Finding a crystal with a chosen substitution energy among gallium-doped crystals that contain platinum

For a set of 10 gallium-doped crystals that contain platinum, the task is to find one with a substitution energy of -1.0 eV, within 0.1 eV. Candidates are calculated one by one with PBEsol in VASP. For each candidate, the change in volume per atom was already available from earlier calculations:

| candidate | crystal structure | defect | change in volume (%) |
|---|---|---|---|
| Pd2Pt | P-3m1 | Ga-doped, cell of 27 atoms | -0.3 |
| MnPt3 | Cu3Au type | Ga-doped, cell of 32 atoms | 0.1 |
| Pt2Si | I4/mmm | Ga-doped, cell of 24 atoms | 0.3 |
| CdPt3 | Cu3Au type | Ga-doped, cell of 32 atoms | -0.8 |
| PtSn | NiAs type | Ga-doped, cell of 32 atoms | 0.8 |
| Al6CuPt | P4/mmm | Ga-doped, cell of 32 atoms | 0.1 |
| PtRhW6 | P4/mmm | Ga-doped, cell of 32 atoms | -0.1 |
| Zn2AuPtGe2 | R3m | Ga-doped, cell of 24 atoms | -0.1 |
| Pt2SiGe | Pmn2_1 | Ga-doped, cell of 32 atoms | -0.3 |
| In2Pt8As | P4/mmm | Ga-doped, cell of 44 atoms | -0.6 |

The choice was guided by earlier results for gallium-doped crystals that contain platinum, among which those with a larger change in volume per atom mostly also have a higher substitution energy. We start with Ga-doped PtRhW6, which gives a substitution energy of 0.5 eV. Too high, so a crystal with a smaller change in volume per atom is tried: Ga-doped CdPt3, at -0.8 %, which gives -1.0 eV. Ga-doped CdPt3 meets the target with -1.0 eV, after two runs.